A target ionisation energy in films that contain aluminium

Take 11 films that contain aluminium. We're looking for an ionisation energy of 5.809 eV, to within 0.040 eV. We compute one candidate at a time, with LAK in VASP. The structures weren't relaxed with the same method. That was done beforehand with PBEsol. First, the band gap of each candidate. These come from earlier calculations.

```
candidate           crystal structure    film  band gap (eV)
AlGaCu2O4(001)                   Pnnm   5.8 Å           1.39
Al3In2As2P3(11-20)                R3m   8.1 Å           1.84
InAlN2(11-20)                     R3m   5.0 Å           0.88
AlIn4P5(11-20)                    R3m   8.2 Å           1.89
GaAlSb2(11-20)                    R3m   8.7 Å           0.95
AlGaO3(11-20)                     R3c   9.8 Å           2.90
AlN(10-10)                   wurtzite  10.8 Å           3.12
AlGaPN(11-20)                    P3m1   3.5 Å           2.99
Al2GaInP4(010)                     Cm   9.8 Å           1.64
AlSb(110)                 zinc blende  10.9 Å           0.88
Al6SbAs2P3(100)                    C2  18.0 Å           1.34
```

For films that contain aluminium, a larger band gap mostly goes with a higher ionisation energy. That is what earlier results show. So it guides our choice.

For AlSb(110), the ionisation energy is 5.010 eV. That's our starting point.

Below target. Next is Al3In2As2P3(11-20), whose band gap is larger, at 1.84 eV. We get 5.786 eV.

This crystal fits. The search ends here.